Which of 10 crystals of space group Pm has a longitudinal speed of sound of 5.69 km/s, within 0.20 km/s? The longitudinal speed of sound is calculated for one candidate at a time with r2SCAN in the unnamed plane-wave code.

For each candidate, the volume per atom is already known from previous calculations. The table below shows these values.

```
candidate  volume per atom (Å³)
AlGaIn2P4                22.923
InCuSeS                  22.827
GaInAsP                  24.140
AlInBiAs                 30.059
Sc3AlN4                  12.580
Ga3AlN4                  11.129
AlGaIn2O6                11.183
Ga4Sb2AsP                24.942
Y2Au2SO3                 18.240
Pd3PtSi4                 14.852
```

Among crystals of space group Pm, a larger volume per atom has in earlier results mostly gone together with a lower longitudinal speed of sound. The search draws on this tendency.

The first candidate is Sc3AlN4. Its longitudinal speed of sound comes out as 8.56 km/s. The value lies above the target. A larger volume per atom is called for, and AlGaIn2P4, at 22.923 Å³, gives 5.73 km/s. With this result the target is met within the tolerance. This crystal is the answer, and the search took two runs.